The task is to find, among 11 crystals of space group R3m that contain carbon, one whose formation energy equals 0.698 eV/atom within 0.030 eV/atom. Calculations with PBE+D3(BJ) in VASP 6.6.1 are done one candidate at a time.

Below, the candidates appear with their known mean atomic mass.

<table>
<tr><th>candidate</th><th>mean atomic mass (u)</th></tr>
<tr><td>VBiC2</td><td>71</td></tr>
<tr><td>VGeBC</td><td>37</td></tr>
<tr><td>TaPC2</td><td>59</td></tr>
<tr><td>VSiBC</td><td>25</td></tr>
<tr><td>K4PbSeC</td><td>65</td></tr>
<tr><td>HgSiSeC</td><td>80</td></tr>
<tr><td>In4TeSeC2</td><td>86</td></tr>
<tr><td>K4PbCS</td><td>58</td></tr>
<tr><td>TaBiC2</td><td>103</td></tr>
<tr><td>VSnBC</td><td>48</td></tr>
<tr><td>BeSiTeC</td><td>44</td></tr>
</table>

We draw on earlier results for crystals of space group R3m that contain carbon. In these, a higher mean atomic mass usually comes with a higher formation energy. The search is guided accordingly.

First, BeSiTeC is calculated. Its formation energy is 0.599 eV/atom.

The value is too low. A higher mean atomic mass is called for, so VSnBC comes next (48 u). The result is 0.239 eV/atom.

The result for VSnBC moved away from the target, against the rule of thumb. The mean atomic mass is not all that counts. The search continues. Since the value is too low, the search moves to a higher mean atomic mass. For HgSiSeC, with 80 u, 0.688 eV/atom is obtained.

With this result the target is met. The search ends here.